## A crystal with a set electronic permittivity among crystals that contain aluminium

Among 10 crystals that contain aluminium, one with an electronic permittivity of 7.0, within 0.2, is sought. Each candidate gets a separate r2SCAN calculation in the unnamed code. The crystal structures were relaxed beforehand with PBEsol.

The table lists the band gap for each candidate, taken from earlier calculations.

```
candidate    structure  band gap (eV)
AlGa2InS6           R3           1.70
Al2O3              R-3           6.78
AlSb       zinc blende           1.49
ScAlN2            R-3m           1.20
ScAlN2             R3m           3.48
AlBiS3             R3c           1.66
ScAlN2            C2/m           1.18
GaAlN2            P3m1           3.21
GaAlN2          Pmc2_1           3.54
YAlGaN3           P3m1           2.17
```

In earlier results for crystals that contain aluminium, those with a larger band gap mostly have a lower electronic permittivity. The choice of candidate follows this trend. The first run, on ScAlN2 (R3m), yields 5.4. A smaller band gap should raise the result, so YAlGaN3 (2.17 eV) follows and gives 5.9. Below the target. Next is ScAlN2 (C2/m), whose band gap is smaller at 1.18 eV, giving 7.1. The search ends here. This crystal meets the target of 7.0.